### Screening crystals that contain vanadium for a chosen value of formation energy

Among 17 crystals that contain vanadium, we look for one whose formation energy is −0.67 eV/atom, allowing 0.04 eV/atom. Each candidate's formation energy is calculated in turn using PBE+D3(BJ) in VASP 6.6.1. Earlier calculations provide the mean nearest-neighbour distance for each of the candidates, which we collect in the table below.

```
candidate  structure  mean nearest-neighbour distance (Å)
VW3Se6S2          Pm                               2.4692
HfNbVS6         P3m1                               2.4536
VMoTe2S2        P3m1                               2.4850
VInP2Cl2          Cm                               2.3943
VAlSe2S2        P2/m                               2.3744
Ti3VSe3S5       P3m1                               2.4361
VPt2S6          C2/m                               2.3803
VPtSe4          P2/m                               2.5058
VTeSe           P3m1                               2.5665
V3WSe4S4       P-6m2                               2.4111
VInTe4         P-6m2                               2.8502
VO2        CdI2 type                               1.9369
VSbS4           P3m1                               2.4954
VW3Te4S4        P3m1                               2.5053
VS2         P6_3/mmc                               2.3384
VW3S8           Pmm2                               2.3806
VInTe2Se2      P-6m2                               2.7354
```

Within crystals that contain vanadium, those with a larger mean nearest-neighbour distance have in earlier results mostly shown a higher formation energy, so the mean nearest-neighbour distance serves as a guide when choosing among the candidates. The search starts with VW3S8, for which the result is −0.95 eV/atom. Since the result is below the target, we turn to a crystal with a larger mean nearest-neighbour distance, namely VMoTe2S2 (2.4850 Å). It gives −0.62 eV/atom. A linear estimate based on the last two results gives a mean nearest-neighbour distance of about 2.4692 Å, and VW3Se6S2, with 2.4692 Å, is closest among the remaining candidates. Its result is −0.67 eV/atom. This crystal satisfies the target of −0.67 eV/atom, which ends the search.